Using PBE in Quantum ESPRESSO, the defect formation energy is calculated for candidates from 12 point defects in crystals that contain strontium in turn until one lies within 0.500 eV of 5.220 eV. Earlier calculations give the outward shift of the neighbours for every candidate, as shown in the following table.

| candidate | crystal structure | defect | mean outward shift of neighbours (Å) |
|---|---|---|---|
| SrPd2As2 | I4/mmm | Pd vacancy, cell of 24 atoms | 0.0 |
| BaSrNb2O6 | P4/mmm | O vacancy (site 2 of 3), cell of 29 atoms | 0.0 |
| SrCu5 | P6/mmm | Sr vacancy, +3% biaxial strain in the (0001) plane, cell of 35 atoms | 0.0 |
| SrIn2P2 | P6_3/mmc | In-on-Sr antisite, cell of 30 atoms | -0.1 |
| Sr2AgAuP2 | P-6m2 | Ag vacancy, cell of 23 atoms | 0.0 |
| SrHfRu2Si2 | P4mm | Si-on-Ru antisite, cell of 24 atoms | 0.0 |
| SrLi2Nb2O7 | Cmcm | Nb vacancy, cell of 23 atoms | 0.2 |
| BaSrF4 | R-3m | Sr vacancy, cell of 23 atoms | 0.3 |
| BaSr2Ti3O9 | Cmmm | O vacancy (site 2 of 4), cell of 29 atoms | 0.1 |
| SrI2 | fluorite | Sr vacancy, cell of 23 atoms | 0.1 |
| SrPtSi | P2_13 | Sr vacancy, cell of 23 atoms | 0.0 |
| SrAl4 | I4/mmm | Al vacancy (4-fold site), cell of 24 atoms | -0.3 |

Earlier results for point defects in crystals that contain strontium show that those with a larger outward shift of the neighbours mostly have a higher defect formation energy. This guides the choice of the next candidate.

1. The Si-on-Ru antisite in SrHfRu2Si2 is calculated first and gives 1.391 eV.
2. The result is too low, so the next candidate has a larger outward shift of the neighbours: the O vacancy in BaSr2Ti3O9, at 0.1 Å. It gives 5.186 eV.

The value falls inside the tolerance. This is the crystal the search was for.